Finding the share of P replaced by Sb at which GaIn4P5 (Imm2) reaches a target volume per atom

We seek the share of P replaced by Sb at which the volume per atom of GaIn4P5 (Imm2) reaches 31.24 Å³ within 0.50 Å³, using calculations with PBEsol in VASP. Runs exist for 0, 40, 60, 80 and 100 % and for no other setting.

The calculation at 0 % comes first and gives 24.25 Å³. The value from the first run, made at an extreme setting, is below the target. The search therefore moves to the settings on one side, starting with 60 %, which gives 29.29 Å³. A linear estimate from the last two runs puts the target at about 83 %. The nearest setting available is 80 %, which gives 31.32 Å³. The result matches the target of 31.24 Å³ within tolerance, and no further runs are needed.